### Finding the biaxial strain in the (0001) plane that gives Si3Ge (P3m1) the maximum zone-centre phonon frequency without LO shift we want

For Si3Ge (P3m1), we look for the biaxial strain in the (0001) plane that brings the maximum zone-centre phonon frequency without LO shift to 463.1 cm⁻¹, within 3.0 cm⁻¹. Each run uses PBE in GPAW. The settings we can actually compute are -3, -1.5, 0, +1.5 and +3 %, and that is the full list.

We start at 0 % and get 481.0 cm⁻¹.

We're above the target, but with a single run we can't tell which direction helps. So we run at -3 % and get 511.6 cm⁻¹.

Fitting a straight line to the last two results, we land at roughly +1.8 %. The closest setting is +1.5 %, and there we get 464.2 cm⁻¹.

This one lands close enough to 463.1 cm⁻¹, inside the tolerance, and the search ends.

Here are all the runs we just went through, in the order we made them.

```
strain (%),"max. phonon at Γ, no LO shift (cm⁻¹)"
0,481.0
-3,511.6
1.5,464.2
```